The task is to find the biaxial strain in the (0001) plane at which SrCeO3 (P3m1) has a band gap of 4.357 eV, to within 0.007 eV. The band gap is calculated with PBEsol0 in the unnamed code. The structures used here come from an earlier relaxation with PBE. Calculations can only be carried out at the following settings: -3, -2, -1 and 0 %.

A first run is made at 0 %, and it gives 4.244 eV. Next comes -2 %, which gives 4.357 eV. It is chosen because the first run, made at the extreme setting, gave a value that was too low, so only settings on the opposite side are left to try. This is within the tolerance of the target, so the search ends here.